The goal is a change in volume per atom of -10.52 % for V2O5 (I4/mmm), with a tolerance of 0.40 %, and the setting we vary is the pressure. Each run is a PBEsol calculation in VASP 6.6.1. The set of possible runs is limited to 4, 8, 12 and 16 GPa.

The first run, at 12 GPa, gives -7.82 %. That's too high, but one run doesn't tell us which way to go, so we try 16 GPa next. It gives -10.44 %. That meets the target of -10.52 % within the tolerance. The search took two runs in total.